Target mean nearest-neighbour distance of GeBiSbSe4 (I-4m2): scan over pressure

The question was at which pressure the mean nearest-neighbour distance of GeBiSbSe4 (I-4m2) would come to 2.806 Å, with a tolerance of 0.006 Å. Calculations with PBEsol in GPAW were used to answer it. Only the settings 0, 2, 4 and 8 GPa were accessible to the calculations.

Starting at 8 GPa, the calculation returned 2.695 Å. The next setting followed from physics: pressure usually brings the atoms closer together. As the value was too low, we ran 4 GPa, which gave 2.743 Å. From the last two runs, a linear estimate placed the target near -1.3 GPa. We used the closest available setting, 0 GPa, and obtained 2.807 Å. With this result inside the tolerance, the search was complete after three runs.

All runs made so far are collected in the following table in the order they were carried out.

```
pressure (GPa),mean nearest-neighbour distance (Å)
8,2.695
4,2.743
0,2.807
```